Question: which of 11 films that contain antimony has an ionisation energy of 5.13 eV, within 0.02 eV? The ionisation energy is calculated for one candidate at a time, with PBE in Quantum ESPRESSO.

The table below gives the band gap of the candidates as found in earlier calculations.

| candidate | crystal structure | film | band gap (eV) |
|---|---|---|---|
| Ga2SbP(100) | Pmn2_1 | 8.3 Å | 1.3 |
| Ga4SbAs2P(010) | Cm | 10.3 Å | 0.8 |
| AlGa2SbAs2(11-20) | P3m1 | 8.4 Å | 1.0 |
| Ga5SbAs4(11-20) | R3m | 4.1 Å | 1.4 |
| La2AgIrSb2(11-20) | R3m | 7.1 Å | 0.4 |
| Ga2In3Sb4As(11-20) | R3m | 9.0 Å | 0.7 |
| BiSb3Te3Se3(010) | Cm | 4.2 Å | 1.5 |
| AlSb(11-20) | wurtzite | 8.8 Å | 1.3 |
| Li2NbSbO6(11-20) | R-3 | 5.2 Å | 2.5 |
| Ga3SbAsP(100) | Imm2 | 4.1 Å | 0.8 |
| In3SbP2(100) | I-4m2 | 4.4 Å | 1.0 |

Choice of candidate uses a trend from earlier results: among films that contain antimony, those with a larger band gap mostly have a higher ionisation energy.

1. Beginning with Li2NbSbO6(11-20) gives 6.58 eV.
2. To bring the value down, AlSb(11-20) is chosen (band gap 1.3 eV, smaller). Result: 5.05 eV.
3. By a straight-line estimate the target lies at a band gap of about 1.4 eV. Next is Ga5SbAs4(11-20) (1.4 eV), the closest left: 5.13 eV.

Close enough to 5.13 eV, so this crystal is the answer. Stopped after three runs.